### Matching a required shear modulus within a set of crystals that contain tungsten

Among 14 crystals that contain tungsten, a crystal with a shear modulus of 130.0 GPa (tolerance 5.0 GPa) was sought. Each candidate was calculated in turn with PBEsol in VASP. Previously calculated volumes per atom of the candidates are listed below.

```
candidate           volume per atom (Å³)
Pt2W (Immm)                         15.0
TiWN (Pmn2_1)                       11.8
TaW2N3 (R32)                        10.3
W2MoSi6 (I4/mmm)                    13.4
TaW7 (P-4m2)                        16.2
NiW2B2 (Immm)                       10.2
VWC (I-4m2)                         11.6
TiTaW2Mo4 (P4/mmm)                  15.6
WMoO6 (P4/mmm)                      13.7
VWSi4 (Cmmm)                        13.0
W6C5 (C2/m)                         10.8
HfW2C3 (P-3m1)                      10.8
Ti6Co2NiW3 (Cmmm)                   14.2
TiAlIrW (F-43m)                     14.5
```

For crystals that contain tungsten, earlier results indicated that the shear modulus was mostly lower where the volume per atom was larger. The search made use of this.

A first calculation for Pt2W returned 158.2 GPa.

The value was above the target. TaW7 followed, with a larger volume per atom of 16.2 Å³, and yielded 132.0 GPa.

This crystal matched the requirement, and the search ended after two runs.